Which biaxial strain in the (100) plane puts the in-plane stress of Ga2O3 (C2/m) at 4.05 GPa, within 0.50 GPa? Calculations with PET-OMAD-S in UPET 0.3.1 settle it. Runs are only available at -2, -1, +1 and +2 %.

Starting at −1 %: −2.36 GPa. More stretching needs more tensile stress. With the current value too low, that points to +2 %, and the run there gives 4.38 GPa. That meets the target of 4.05 GPa within the tolerance, so no further runs are needed.